This page records a search for the biaxial strain in the (001) plane that brings the volume per atom of LiInCd2Se4 (I-42m) to 28.777 Å³ (tolerance 0.060 Å³), using PET-OMat-S as implemented in UPET. Runs can be carried out at -3, -1.5, 0, +1.5 and +3 % and at no other settings.

The first run, at 0 %, gives 28.473 Å³.

So far the value is too low. It is known that stretching a crystal usually gives it more volume. The search therefore continues with +1.5 %, and the result is 28.796 Å³.

The result is within the tolerance, so no further runs are needed. The search required two runs in total.